Which of these 11 crystals of space group I-4m2 has a minimum direct gap of 2.9 eV, within 0.1 eV? We find out by calculating minimum direct gap for one candidate after another with WC in GPAW 26.7.0.

Here is the volume per atom of each candidate, from earlier calculations:

| candidate | volume per atom (Å³) |
|---|---|
| Mg2HgTe2Se | 31.153 |
| ZnCd2SeS2 | 23.743 |
| Sc2GeTe2Se2 | 25.107 |
| Al2BAsP2 | 17.994 |
| AlGa2As3 | 22.997 |
| AlGa2Sb3 | 28.760 |
| LuTaO4 | 14.212 |
| Al3AsP2 | 21.273 |
| In3AsP2 | 26.183 |
| AlGa2P3 | 20.564 |
| Al3P2N | 16.493 |

Looking at earlier results for crystals of space group I-4m2, we see that a larger volume per atom usually comes with a smaller minimum direct gap. That tells us where to look.

First up is Mg2HgTe2Se: 0.8 eV. Since the result is below the target, we pick Al2BAsP2 with its smaller volume per atom of 17.994 Å³. That gives 0.7 eV. So Al2BAsP2 took us further from the target, even though volume per atom said otherwise. Volume per atom is only a rough guide, and the search continues. Since the result is below the target, we pick LuTaO4 with its smaller volume per atom of 14.212 Å³. That gives 2.9 eV. That matches the target of 2.9 eV within the tolerance, so this crystal is the one we wanted.